The question was at which thickness of a film with (001) faces the band gap of SiO2 (P4_12_12) would reach 4.04 eV, within 0.01 eV, and we answered it with PBE+D3(BJ) calculations in SIESTA. All the crystal structures had been relaxed beforehand with PBEsol, and those were the structures the calculations used. Only the settings 5.3, 10.6, 15.8 and 21.1 Å are admissible for the calculations.

At 10.6 Å, the starting point, the calculation gave 3.94 eV. Since the result was too low and one run said nothing about the direction, the next run went at 15.8 Å. It came out at 4.01 eV.

That step went the right way but not far enough, so we went further, to 21.1 Å. It gave 4.04 eV. That was within the tolerance, so we stopped there.